Among 14 crystals that contain gallium, we search for one with a Debye temperature of 361 K within 8 K, calculating each candidate separately with LDA in CP2K. Here are the candidates together with their mean nearest-neighbour distance, taken from earlier calculations.

| candidate | mean nearest-neighbour distance (Å) |
|---|---|
| Ga3InSb3As (Cm) | 2.5607 |
| Ga3InP4 (P-43m) | 2.3726 |
| AlGa2In3Sb6 (P31m) | 2.6763 |
| AlGaO3 (cubic perovskite) | 1.9457 |
| AlGa3P4 (P-4m2) | 2.3417 |
| GaAlAs2 (P3m1) | 2.4332 |
| Ga4AsP3 (P-43m) | 2.3561 |
| GaAlAs2 (P-4m2) | 2.4352 |
| Al3Ga2InP6 (P31m) | 2.3578 |
| Al2GaAs2P (I-4m2) | 2.3988 |
| Al2GaAs2P (P3m1) | 2.3931 |
| Ga3SbAs2 (P3m1) | 2.4624 |
| GaInS3 (R3c) | 2.3988 |
| Al3GaSb4 (P-43m) | 2.6349 |

Among crystals that contain gallium, earlier results show that the Debye temperature is mostly lower where the mean nearest-neighbour distance is larger. This rule guides the search.

A first calculation on AlGa3P4 returns 464 K. To bring the value down, Ga3InSb3As is calculated (mean nearest-neighbour distance 2.5607 Å, larger): 257 K. A straight line through the last two results puts the target at a mean nearest-neighbour distance of about 2.4507 Å. Of the remaining candidates, Ga3SbAs2 (2.4624 Å) comes nearest and gives 303 K. Next, a linear estimate gives a mean nearest-neighbour distance of about 2.3385 Å, and Ga4AsP3, with 2.3561 Å, is the closest candidate left. It gives 415 K. To bring the result down, the search picks a crystal with a larger mean nearest-neighbour distance: GaAlAs2 (P-4m2) (2.4352 Å). It gives 364 K. Here we have found the crystal in question, and no further run is needed.